I wanted to know at which number of layers the band gap of GaSe (P-6m2) would come to 1.951 eV, within 0.050 eV. This was worked out with HSE06@PBE calculations in GPAW 26.7.0. Before these calculations, all structures had been relaxed with PBE+D3(BJ). Because runs were possible at 1, 2, 3 and 4 layers only, the search was restricted to this set of settings.

At 2 layers, the first calculation gave 2.227 eV. The value was above the target. Since one run could not show the direction, a second run was made at 1 layer, which gave 2.851 eV.

Going the other way, the next run was made at 3 layers. It gave 1.952 eV. As this was close enough to 1.951 eV, the search was finished.